**Elastic constant C11 across crystals that contain tantalum: a search for a target value**

We search among 13 crystals that contain tantalum for one with an elastic constant C11 of 548.1 GPa within 10.0 GPa, computing one candidate at a time with PET-OMat-S in UPET.

Earlier calculations give the volume per atom for every candidate, as the following table shows.

| candidate | volume per atom (Å³) |
|---|---|
| Ta4Co4NiRu (P4/mmm) | 14.02 |
| Ta8Si7C (Fm-3m) | 16.50 |
| TaNbMoP3 (P3m1) | 15.51 |
| TiTa8AlC6 (P-6m2) | 13.07 |
| TaRu2W (Heusler) | 15.57 |
| HfTa2CrN4 (P3m1) | 12.98 |
| TaNbO4 (I4_1md) | 12.19 |
| TaCrN2 (P-6m2) | 9.71 |
| Li2TaZnO4 (P-6m2) | 11.38 |
| TaAlCu2 (P4mm) | 14.18 |
| Ta3P2C (R32) | 14.61 |
| Ta2InMo (Heusler) | 18.22 |
| TiTa3B4 (Pm-3m) | 12.00 |

Among crystals that contain tantalum, a larger volume per atom has mostly gone together with a lower elastic constant C11 in earlier results, and the search makes use of this. For Ta8Si7C, the first candidate, we obtain an elastic constant C11 of 312.2 GPa. This is too low, so we take a crystal with a smaller volume per atom next: TaNbO4, whose volume per atom is 12.19 Å³. It gives 554.7 GPa. With its value inside the tolerance around the target of 548.1 GPa, this crystal completes the search after two runs.